**A target electron affinity among films with (100) faces**

This section looks for a crystal among 13 films with (100) faces whose electron affinity is 3.346 eV, give or take 0.100 eV. Candidates are calculated one by one with optB88-vdW in CP2K 2026.2. We used crystal structures relaxed earlier with PBEsol.

Each candidate's band gap has been calculated before, and the values are gathered here.

| candidate | crystal structure | film | band gap (eV) |
|---|---|---|---|
| HfO2(100) | – | 8 Å, O at the surface | 4.13 |
| Li2SnO3(100) | Cmc2_1 | 5.0 Å | 2.68 |
| Si2Ge(100) | C2/m | 5.8 Å, H-capped | 1.65 |
| ZrTiO4(100) | Pmn2_1 | 7.8 Å | 3.88 |
| In5SbP4(100) | I-4m2 | 4.3 Å | 1.05 |
| Hf3S2O4(100) | – | 8 Å, S at the surface | 1.61 |
| Al2InP3(100) | I-4m2 | 5.9 Å | 0.52 |
| Sr2ZnAsP(100) | Cmc2_1 | 4.2 Å | 0.25 |
| Zn5TeSe2S2(100) | Imm2 | 6.0 Å | 1.41 |
| Ga3SbAs2(100) | Imm2 | 4.1 Å | 1.26 |
| CsScF4(100) | I-4m2 | 8.1 Å | 6.30 |
| ZnCd4Se3S2(100) | Imm2 | 4.2 Å | 2.16 |
| Hf3Se2O4(100) | – | 8 Å, Se at the surface | 0.86 |

For films with (100) faces, a larger band gap has mostly gone along with a smaller electron affinity in earlier results. That trend guides which candidate to try.

1. First up is ZnCd4Se3S2(100), which gives 3.764 eV.
2. Since the result is above the target, the next candidate should have a larger band gap. We pick Li2SnO3(100) (2.68 eV), which gives 3.749 eV.
3. That is too high, so we turn to a crystal with a larger band gap: HfO2(100), whose band gap is 4.13 eV. It gives 3.355 eV.

This is the crystal we were looking for, so the search stops here.